Among 13 crystals of three elements, which has a minimum direct gap of 2.579 eV, within 0.080 eV? We calculate the minimum direct gap for one candidate after another with revTPSS in VASP. Before the calculations, each structure was relaxed using rev-vdW-DF2. Known values of the mean atomic mass for the candidates are as follows.

```
candidate,structure,mean atomic mass (u)
AlBN2,P-6m2,16.5
MgSn2O3,P4/nmm,51.6
GePb3O4,Cm,94.8
WMoSe4,P-6m2,99.3
AlB3P4,Pmm2,22.9
MoTeSe,Pm,100.8
Pt3GeO4,Cm,90.2
MoTeSe,P-6m2,100.8
AlB3N4,Pmm2,14.4
MgSnO2,P4mm,43.8
CaGeCl4,P4/nmm,42.4
MgPbO2,P4mm,65.9
AlB3As4,Pmm2,44.9
```

In earlier results for crystals of three elements, crystals with a higher mean atomic mass mostly have a smaller minimum direct gap. This rule, which applies to crystals of three elements, directs the search.

We begin with GePb3O4 and obtain 1.915 eV. The result falls short of the target. We therefore choose MgPbO2, whose mean atomic mass is lower (65.9 u), and obtain 2.058 eV. This is too low, so a crystal with a lower mean atomic mass is tried next: AlB3As4, whose mean atomic mass is 44.9 u. It gives 1.088 eV. This departs from the rule of thumb, since the result for AlB3As4 moved away from the target. The mean atomic mass is not all that counts. The search continues. Since the result was too low, we chose AlB3N4, with a lower mean atomic mass (14.4 u). Its result was 2.578 eV. The condition is satisfied, and the search is complete after four runs.